The question here concerns TiAl2 (I4_1/amd): what biaxial strain in the (001) plane brings its density to 3.49 g/cm³, give or take 0.01 g/cm³? Calculations with r2SCAN, carried out in VASP, provide the answer. The settings available for the runs are limited to 0, +1, +2 and +3 %.

At 0 %, the initial run gives a value of 3.59 g/cm³. The result up to this point is too high. It is known that stretching a crystal usually lowers its density, so the setting has to be shifted accordingly, and with +1 % the calculation gives 3.54 g/cm³. From the last two points, a straight line hits the target at about +2.0 %. Running at +2 %, as close as the settings allow, yields 3.49 g/cm³. This lies within the tolerance of the target, so the search ends here.